## Finding the strain along [11-20] under uniaxial stress that gives Bi2Te3 (R-3m) a chosen transverse strain

At what strain along [11-20] under uniaxial stress does the transverse strain of Bi2Te3 (R-3m) reach -1.15 %, within 0.10 %? We answer this with calculations using SevenNet-l3i5+D3(BJ) in SevenNet. Only the following settings are available for runs: -3, -1.5, +1.5 and +3 %.

The first run, at +1.5 %, gives -0.56 %.

At this stage the value is too high. Physics helps with the next step: a crystal that is stretched in one direction usually shrinks across it. We therefore choose +3 %, which gives -1.12 %.

This result is close enough to the target of -1.15 %, and we stop here after two runs.